The target is a formation energy of −1.59 eV/atom, within 0.10 eV/atom. There are 10 crystals that contain barium to choose from. Each is calculated in turn with MACE-MPA-0 in MACE. Earlier calculations give the volume per atom of each candidate. The table lists these values.

| candidate | volume per atom (Å³) |
|---|---|
| BaBe2Sb2 (I4/mmm) | 24.47 |
| BaSrSn2S6 (P-6m2) | 26.14 |
| BaSrTiSnO6 (F-43m) | 13.38 |
| Ba2CeTiO6 (P4/mmm) | 15.35 |
| BaSrH4 (P4/mmm) | 18.78 |
| Ba3HfTi2O9 (Amm2) | 13.85 |
| BaSr2Sn3O9 (Cmmm) | 14.13 |
| BaZrHfPbO6 (Pmmm) | 14.90 |
| BaSrRu2O6 (Pmma) | 12.99 |
| BaSrPb2O6 (Imm2) | 15.90 |

Among crystals that contain barium, a larger volume per atom mostly goes with a higher formation energy. This follows from earlier results and guides the search.

The first candidate is BaSrH4. Its formation energy comes out at −0.55 eV/atom. The value exceeds the target. BaSr2Sn3O9, whose volume per atom is smaller at 14.13 Å³, is calculated next. It gives −2.34 eV/atom. By a linear estimate, the target needs a volume per atom of about 16.08 Å³. Among the remaining crystals, BaSrPb2O6 is closest at 15.90 Å³. Its result is −1.86 eV/atom. The screening stops here with no hit. By the guiding rule and the data so far, the volume per atom of the wanted crystal should lie between 15.90 Å³ and 18.78 Å³. Among the untried candidates, none has a volume per atom in this window. The closest value came from BaSrPb2O6: −1.86 eV/atom.